Mean nearest-neighbour distance of Mo (bcc) as a function of share of Mo replaced by V

At which share of Mo replaced by V does the mean nearest-neighbour distance of Mo (bcc) come to 2.7292 Å, within a tolerance of 0.0070 Å? This is established through calculations with r2SCAN using VASP. Calculations can be performed only at the following settings: 0, 25, 50, 75 and 100 %.

The search begins at 75 %, where the result is 2.6198 Å.
The result lies below the target. Since one run alone does not show which way to go, a further calculation follows at 25 %. It yields 2.6938 Å.
The last two runs, joined by a straight line, indicate the target at roughly 1 %. The closest setting that can be used is 0 %, where the result is 2.7325 Å.
The value falls within the accepted tolerance, which brings the search to an end after three runs.